### Share of As replaced by P as a means of setting the Young's modulus of ZnAlAsS (R3m)

Using VASP and PBEsol, a series of runs was performed on ZnAlAsS (R3m) to locate the share of As replaced by P at which its Young's modulus equals 99.08 GPa within 0.70 GPa. Calculations are available only at 0, 33.3, 66.7 and 100 %.

The search begins at 33.3 %, where the result is 97.50 GPa. This is below the target. Since a single run does not show which direction to take, a second run is made at 0 %, giving 94.07 GPa. As the previous step moved away from the target, the search turns to 66.7 %, on the opposite side. The result is 100.86 GPa. The target of 99.08 GPa lies between the results for 33.3 % and 66.7 %, which are neighbouring settings, but neither result falls within the tolerance. The closer of the two is 33.3 %, with 97.50 GPa. Linear interpolation between the two results places the target at about 49 %.